## Selecting from crystals of space group C2/c by density

Using WC in SIESTA 5.4.2, we calculate the density of 8 crystals of space group C2/c one after the other until one reaches 3.817 g/cm³ within 0.200 g/cm³.

The following table lists the mean atomic mass of each candidate, which is known beforehand.

| candidate | mean atomic mass (u) |
|---|---|
| LuTaO4 | 70 |
| HfSiGe | 93 |
| TiSiGe | 50 |
| MgZn2 | 52 |
| BaS2 | 67 |
| NbPO5 | 29 |
| VPO5 | 23 |
| TaPO5 | 42 |

Earlier calculations on crystals of space group C2/c reveal a trend: the crystals with a higher mean atomic mass mostly show a higher density as well. The search follows this trend.

We take HfSiGe first and obtain a density of 9.273 g/cm³.

The value lies above the target. We therefore choose TaPO5, with a lower mean atomic mass of 42 u, and obtain 5.459 g/cm³.

Since the result exceeds the target, the next candidate has a lower mean atomic mass. We take NbPO5 (29 u) and find 3.793 g/cm³.

The result meets the target of 3.817 g/cm³, so this crystal is the one sought.